Calculations with PBEsol in VASP 6.6.1 were run for GaSb (zinc blende) to find the share of Sb replaced by N giving a lattice parameter a of 5.6918 Å, within 0.0800 Å. Calculations were possible only at 0, 25, 75 and 100 %, so the search was restricted to these settings.

The search began with a run at 100 % and a result of 4.4962 Å. The first result, obtained at the end of the available range, was too low. Only one direction was left to search, and 25 % was tried next. It gave 5.7124 Å. This was within the tolerance, and the search ended there. An interpolation between the runs gave about 26.3 % as the setting for exactly 5.6918 Å.